**The volume per atom of NiSi (Pmmn) as a function of strain along [001] under uniaxial stress: locating a target value**

This protocol describes a search for the strain along [001] under uniaxial stress at which the volume per atom of NiSi (Pmmn) equals 11.31 Å³ within 0.01 Å³. All runs use PBEsol in SIESTA. Each run must use one of the settings -4.5, -3, -1.5 and 0 %. Other settings are not available.

The starting point is 0 %, with a result of 11.34 Å³.

Known from physics: stretching a crystal usually gives it more volume. With the current value too high, the search moves to −3 % and obtains 11.20 Å³.

At −3 % and 0 % we are on opposite sides of the target, so −1.5 %, which lies between them, comes next. It yields 11.27 Å³.

The search ends without a match. The settings −1.5 % and 0 % are neighbours, and the target of 11.31 Å³ lies between their results, but neither result is within the tolerance. The closer of the two is 0 %, with 11.34 Å³. A straight line between the two results reaches the target at about −0.6 %.